Determination of the pressure that yields a prescribed mean nearest-neighbour distance in SnAsF (half-Heusler)

A sequence of runs with PBE in CP2K is carried out to identify the pressure at which the mean nearest-neighbour distance of SnAsF (half-Heusler) equals 2.661 Å within 0.006 Å. The settings considered here are restricted to 0, 1.5, 3 and 6 GPa.

Starting at 0 GPa, the calculation gives 2.709 Å. It is known that pressure usually brings the atoms closer together. With the current value too high, the calculation was therefore repeated at 1.5 GPa, which yielded 2.690 Å. From a straight line through the two most recent results, the target is expected at about 3.8 GPa. The run is made at 3 GPa, the nearest available setting, and gives 2.673 Å. The change was in the correct direction but insufficient. A run further on, at 6 GPa, yields 2.644 Å. No setting was found that meets the target. The results for 3 GPa and 6 GPa, which are adjacent, enclose 2.661 Å, yet both lie outside the tolerance. The nearest value, 2.673 Å, is obtained with 3 GPa, and a straight line between the two results reaches the target at roughly 4.2 GPa.